Goal: the strain along [100] under uniaxial stress at which the volume per atom of YScSi2O7 (C2) reaches 12.280 Å³, within 0.006 Å³. Calculations use PBE+D3(BJ)-ATM in the unnamed plane-wave code. The available settings are -1, 0, +1 and +2 %. No others can be run.

At 0 %, the first calculation gives 12.245 Å³.

Current value: too low. Since stretching a crystal usually gives it more volume, the search moves toward +2 %. The run at +2 % gives 12.325 Å³.

A straight line through the last two runs reaches the target at about +0.9 %. The nearest available setting is +1 %. It gives 12.284 Å³.

The target was 12.280 Å³. This result is within the tolerance. No further runs are needed.

The table below gives every run described above, in order.

```
strain (%),volume per atom (Å³)
0,12.245
2,12.325
1,12.284
```